The task is to find the biaxial strain in the (010) plane at which Co2MoB4 (Immm) has a density of 7.88 g/cm³, to within 0.03 g/cm³. The density is calculated with PBEsol in GPAW. Only the settings -3, -1.5, 0, +1.5 and +3 % are available for the runs, so the answer has to be one of these.

At 0 %, the first calculation gives 7.57 g/cm³. The value so far is too low. Since stretching a crystal usually lowers its density, the next setting to try is -3 %, which gives 7.87 g/cm³. No more runs are needed, since this result is within the tolerance of the target.